To find a crystal with a band gap of 0.458 eV, within 0.060 eV, among 12 crystals of space group P3m1 that contain sulfur, the candidates are calculated successively with HSE06 in PySCF. These calculations start from structures that had already been relaxed with PBE+D3(BJ).

The mean atomic mass of each candidate, already known, is listed in the following table.

| candidate | mean atomic mass (u) |
|---|---|
| Ga3InS4 | 56.53 |
| ZrSnSe3S | 79.82 |
| Al2SeS | 41.25 |
| SiSeS | 46.37 |
| TiSnS4 | 49.14 |
| WMoTe2SeS | 107.67 |
| PtSnSe2S2 | 89.31 |
| Mo2TeSeS2 | 77.10 |
| In2SeS | 85.17 |
| AlGaTl2Se3S | 96.80 |
| In4TeSeS2 | 91.25 |
| Al4TeSe2S | 53.19 |

The choice is guided by a trend in earlier results for crystals of space group P3m1 that contain sulfur: those with a higher mean atomic mass mostly show a smaller band gap. Al4TeSe2S is calculated first and gives 1.188 eV. This result is too high, so a crystal with a higher mean atomic mass is taken next: PtSnSe2S2, with a mean atomic mass of 89.31 u. It gives 0.470 eV. This crystal thus satisfies the criterion, and the search ends here.